# Matching a wanted bulk modulus within crystals of three elements

The goal is a bulk modulus of 177.37 GPa, within 5.00 GPa, found among 11 crystals of three elements. The bulk modulus of each candidate is calculated in turn with PET-MAD-S 1.6 in UPET. We have the mean nearest-neighbour distance for all candidates from earlier calculations. They are listed here.

```
candidate         mean nearest-neighbour distance (Å)
Ga2SbP (P-4m2)                                   2.47
Mg2TaN3 (C2/m)                                   2.13
Hf2Si3C5 (R3m)                                   1.94
Si6GePb3 (R3m)                                   2.48
Al3In4As7 (C2)                                   2.52
Cd4Te3Se (P-43m)                                 2.75
Nb4CS3 (P3m1)                                    2.43
Al2InSb3 (P3m1)                                  2.69
Ga2AsP (R3m)                                     2.39
In2AsP (P3m1)                                    2.59
SrZrAs2 (R-3m)                                   2.86
```

The choice is guided by earlier results for crystals of three elements. There, crystals with a larger mean nearest-neighbour distance mostly had a lower bulk modulus.

The first candidate is In2AsP. Its bulk modulus comes out at 60.51 GPa. That is below the target. A crystal with a smaller mean nearest-neighbour distance should help, so Hf2Si3C5 (1.94 Å) is next, giving 173.29 GPa. This is the one. No further candidates are needed.